The band gap of WMoSe4 (single layer) depends on the share of Se replaced by S. We look for the setting that gives 1.72 eV, within 0.01 eV. Each run uses PBE in VASP. Our data set gives results at 0, 25, 50, 75 and 100 % only.

The first run, at 0 %, gives 1.46 eV.
With the first run placed at the extreme end of the range and its result too low, the search could only move in one direction. 50 % was therefore tried next, giving 1.58 eV.
We are closer but not there. So we continue to 100 % and get 1.72 eV.
The result is within the tolerance, so no further run is needed.